## Determination of the biaxial strain in its plane that yields a target mean nearest-neighbour distance in W2Te3S (single layer)

We determine the biaxial strain in its plane at which the mean nearest-neighbour distance of W2Te3S (single layer) reaches 2.60 Å to within 0.01 Å, using Stillinger-Weber calculations performed with LAMMPS 22 Jul 2025. Runs could be performed exclusively at -1.5, 0, +1.5 and +3 %, and no intermediate settings were considered.

The search starts at -1.5 % and returns 2.55 Å.

The value obtained so far is too low. Since stretching a crystal usually moves its atoms apart, the next run used 0 %, which gave 2.58 Å.

A straight line through the last two runs reaches the target at approximately +1.0 %. The nearest available setting, +1.5 %, gives 2.60 Å.

This value lies within the tolerance, and the search therefore ends after three runs.